Calculations with PET-OMat-S+D3(BJ) in UPET are used to find at which biaxial strain in the (010) plane the mean nearest-neighbour distance of W2TeSe3 (Imm2) comes to 2.5543 Å, within 0.0010 Å. Runs could be performed at -3.6, -2.4, -1.2 and 0 % and at no other settings.

At 0 %, the first run yields 2.5678 Å. The value so far was too high. Since stretching a crystal usually moves its atoms apart, the next run moved to -1.2 %, which gave 2.5610 Å. A straight line through the last two runs reaches the target at about -2.4 %. The nearest available setting is -2.4 %, which gives 2.5546 Å. The result falls within the tolerance, which concluded the search.